The question here is which of 12 crystals that contain nickel has a Fermi velocity of 3.152 ×10⁵ m/s, within 0.200 ×10⁵ m/s. The Fermi velocity is calculated with PBE in VASP, one candidate at a time. Here is the volume per atom of each candidate, as known from earlier calculations:

```
candidate              volume per atom (Å³)
FeCoNi2 (Cmmm)                         11.1
TiNiSi2 (P4/mmm)                       12.9
MnFeNiPt (P4mm)                        13.4
CoNi2Pd (F-43m)                        12.3
NiCuSn2 (P-3m1)                        18.4
FeCo2Ni (Cmmm)                         11.1
CoNiRu2 (Pmmm)                         12.3
FeNi2Pt (P-6m2)                        12.6
NbNi3 (I4/mmm)                         12.4
MnNiSb (half-Heusler)                  17.2
FeCoNi2 (P-3m1)                        11.1
NiPdBi2 (P-3m1)                        21.6
```

The choice was guided by earlier results for crystals that contain nickel, where those with a larger volume per atom mostly had a higher Fermi velocity.

I started with TiNiSi2, which gave 4.163 ×10⁵ m/s. Since the result is above the target, I moved to a smaller volume per atom and took FeCoNi2 (Cmmm) (11.1 Å³), which gave 3.167 ×10⁵ m/s. Since that is close enough to 3.152 ×10⁵ m/s, this crystal is the one the search was meant to find, and the search ends after two runs.